Adjusting share of As replaced by P to reach a specified lattice parameter a in Al2SbAs (R3m)

The aim is to find the share of As replaced by P at which Al2SbAs (R3m) has a lattice parameter a of 7.3281 Å, within 0.0080 Å. Each run is a PET-OMat-S calculation in UPET. Calculations are limited to 0, 33.3, 66.7 and 100 %.

Starting at 66.7 % gives 7.2263 Å.

The value is too low, and a single point gives no direction. A second run at 33.3 % gives 7.2776 Å.

From the last two runs, a linear estimate gives roughly 0 %. The closest setting that can be used is 0 %. It yields 7.3277 Å.

That meets the target of 7.3281 Å. Search complete.